**Screening crystals of two elements by minimum optical phonon frequency**

The aim is to find, among 11 crystals of two elements, one with a minimum optical phonon frequency of 104 cm⁻¹, within 8 cm⁻¹. Candidates are calculated one by one with PBE+D3 in CP2K 2026.2.

From earlier calculations, the candidates have the following volumes per atom:

```
candidate     structure  volume per atom (Å³)
BaSi2         CdI2 type                  25.0
HgTe           wurtzite                  35.8
Li2Se      antifluorite                  17.0
Bi2Te3             R-3m                  34.9
SiC                R-3m                  11.0
LiBr           wurtzite                  24.2
Ag2S              Pn-3m                  26.3
LiF            wurtzite                  10.0
SiPb3              P3m1                  36.8
SnO              P4/nmm                  18.6
Li3Ga             Fm-3m                  15.4
```

For crystals of two elements, earlier results show volume per atom and minimum optical phonon frequency mostly moving in opposite directions. A larger volume per atom therefore points to a lower minimum optical phonon frequency. The first candidate is LiF, with a minimum optical phonon frequency of 144 cm⁻¹. This is too high, so the next candidate has a larger volume per atom: Li3Ga, at 15.4 Å³. It gives 210 cm⁻¹. For Li3Ga, the result moved away from the target. The volume per atom is only a rough guide, and another candidate comes next. A larger volume per atom should lower the result, so Ag2S (26.3 Å³) follows and gives 32 cm⁻¹. A straight line through the last two results puts the target at a volume per atom of about 21.9 Å³. Of the remaining candidates, LiBr comes nearest, at 24.2 Å³, and gives 43 cm⁻¹. This is too low, so the next candidate has a smaller volume per atom: SnO, at 18.6 Å³. It gives 107 cm⁻¹. With this result, the crystal sought is found after five runs.